The minimum direct gap of crystals that contain tellurium and how to select by it

The task is to pick from 12 crystals that contain tellurium the one whose minimum direct gap comes within 0.080 eV of 1.235 eV. Calculations with r2SCAN in the unnamed code are run for one candidate at a time. The formation energy of every candidate is already known from earlier calculations, and the values are collected in the following table.

| candidate | structure | formation energy (eV/atom) |
|---|---|---|
| In2GeTe | I-42d | -0.2480 |
| MgZnHgTe3 | Imm2 | -0.5887 |
| Mg5CdTe6 | P31m | -0.9774 |
| MgCd4Te5 | R3m | -0.6652 |
| Lu2GeTe | I-42d | -0.7246 |
| BeCd4Te4Se | R3m | -0.5276 |
| Cu2GeTeS2 | Imm2 | -0.3135 |
| Cd4HgTe5 | Imm2 | -0.4905 |
| Ga3CuP2Te2 | P-4m2 | -0.3920 |
| Cd5TeSe3S | Imm2 | -0.7215 |
| Cd3HgTe2Se2 | P3m1 | -0.5500 |
| MgZnTe2 | Pmc2_1 | -0.7935 |

Earlier results for crystals that contain tellurium show that formation energy and minimum direct gap mostly move in opposite directions, so that a higher formation energy tends to go with a smaller value of minimum direct gap. We use this to guide the choice among the candidates.

Beginning with Mg5CdTe6, we find 2.726 eV. This is too high, so we turn to a crystal with a higher formation energy: Cd4HgTe5, whose formation energy is -0.4905 eV/atom. It gives 0.773 eV. A linear estimate from the last two points places the target at a formation energy of roughly -0.6057 eV/atom. We therefore take MgZnHgTe3 (-0.5887 eV/atom), the nearest of those left, and obtain 1.119 eV. A straight line through the last two results puts the target at a formation energy of about -0.6216 eV/atom. Of the candidates left, MgCd4Te5 comes nearest with -0.6652 eV/atom, and it gives 1.388 eV. We now check whether any candidate remains worth computing. The results collected so far, interpreted through the rule that guided the search, indicate that the wanted crystal has a formation energy between -0.6652 eV/atom and -0.5887 eV/atom. Among the untried candidates there is none with a formation energy in that range, so the search for 1.235 eV ends here after four runs. The closest value we reached was 1.119 eV, belonging to MgZnHgTe3.